## Finding the pressure that gives K2SiF6 (Fm-3m) its wanted mean nearest-neighbour distance

For K2SiF6 (Fm-3m), we search for the pressure that yields a mean nearest-neighbour distance of 1.9341 Å within 0.0030 Å, running PBEsol calculations in VASP 6.6.1. Only the settings 0, 3, 6, 9 and 12 GPa enter the calculations, so the answer must come from among them.

The first run, at 9 GPa, gives 1.9107 Å. The search now has a value that is too low. Because pressure usually brings the atoms closer together, it turns to 3 GPa, and this run produces 1.9408 Å.

The results at 3 GPa and 9 GPa fall on either side of the target. A run at 6 GPa, in between, gives 1.9237 Å. The search ends without a match. Settings 3 GPa and 6 GPa bracket the target of 1.9341 Å, yet both miss it by more than the tolerance. The nearer result belongs to 3 GPa, at 1.9408 Å, and a straight line through the two results crosses the target at about 4.2 GPa.